### Tuning the minimum direct gap of Ga2InN3 (P-3m1) by strain along [11-20] under uniaxial stress

This search aimed to find the strain along [11-20] under uniaxial stress that brings the minimum direct gap of Ga2InN3 (P-3m1) to 1.379 eV, within 0.006 eV. All runs used SCAN in VASP. We did not relax the structures again. They had been relaxed earlier with PBE. The possible settings were -2, -1, 0, +1 and +2 %, and runs were restricted to these.

A first run was made at -1 % and gave 1.442 eV. Too high. With only one point the direction was unclear, so we ran a second calculation at +1 %, which gave 1.380 eV. It lay within the tolerance, and the search stopped there.